At which strain along [001] under uniaxial stress does the maximum zone-centre phonon frequency without LO shift of FeNi (P4/mmm) come to 296 cm⁻¹, within 1 cm⁻¹? We answered this with PBEsol calculations in VASP 6.6.1. Only -1.6, -0.8, 0, +0.8 and +1.6 % are available as settings for the runs.

The first run, at 0 %, gives 300 cm⁻¹. The value exceeds the target. A second run at +0.8 % gives 296 cm⁻¹. The result is close enough to 296 cm⁻¹, so no further runs were needed.